# Which biaxial strain in the (001) plane gives BaSrTi2O6 (Cm) the wanted minimum direct gap

I looked for the biaxial strain in the (001) plane that brings the minimum direct gap of BaSrTi2O6 (Cm) to 3.0 eV, within 0.1 eV, using PW91 in Quantum ESPRESSO and trying one setting after another. Before these calculations, the structures were relaxed with PBEsol. The settings open to us are 0, +1.5, +3 and +4.5 %, and no other values can be run.

I started at 0 % and got 2.4 eV. Since the starting run sat at the extreme end of the range and its result was already too low, the search could only move the other way. I tried +3 % next and got 2.7 eV. The value moved toward the target without reaching it, so the next run was at +4.5 %, further in the same direction, and came out at 3.0 eV. Since this lies within the tolerance, the search was complete after three runs.